**Finding the biaxial strain in the (0001) plane that gives MgTe (wurtzite) a chosen in-plane stress**

For MgTe (wurtzite), we search for the biaxial strain in the (0001) plane at which the in-plane stress equals −1.55 GPa within 0.10 GPa. All runs use PET-MAD-S 1.6 in UPET. Only -2.4, -1.2, +1.2 and +2.4 % are available as settings for the runs.

A first run at +1.2 % returns 0.73 GPa. We know that more stretching needs more tensile stress. With the current value too high, this points to −1.2 %, which yields −0.73 GPa. A straight line through the last two runs reaches the target at about −2.5 %. The nearest available setting, −2.4 %, gives −1.50 GPa. With this run the target −1.55 GPa is met within the tolerance. The search is complete after three runs.